The aim is the strain along [110] under uniaxial stress giving Zr3Pd5 (P4/mmm) a volume per atom of 17.777 Å³, within 0.010 Å³, found by r2SCAN calculations in VASP 6.6.1. Values exist only at 0, +0.75, +1.5 and +2.25 %, with no intermediate settings.

Initially, at +0.75 %, the value is 17.651 Å³. The value so far is too low. Since stretching a crystal usually gives it more volume, the next run uses +2.25 %, which gives 17.781 Å³. The result matches the target of 17.777 Å³ within the tolerance, so the search ends after two runs. The exact target of 17.777 Å³ corresponds, by interpolation, to about +2.204 %.